Sought: the biaxial strain in the (0001) plane at which the density of WS2 (P6_3/mmc) reaches 7.3 g/cm³, within 0.1 g/cm³. This is answered by calculations with PBE+D3(BJ) in VASP. Only the settings 0, +1.5, +3 and +4.5 % can be used for runs.

First, +3 % is tried, giving 7.5 g/cm³. So far the result is too high. It is known that stretching a crystal usually lowers its density. The next setting was therefore +4.5 %, which gave 7.3 g/cm³. The search is complete after two runs: at +4.5 %, the result is 7.3 g/cm³.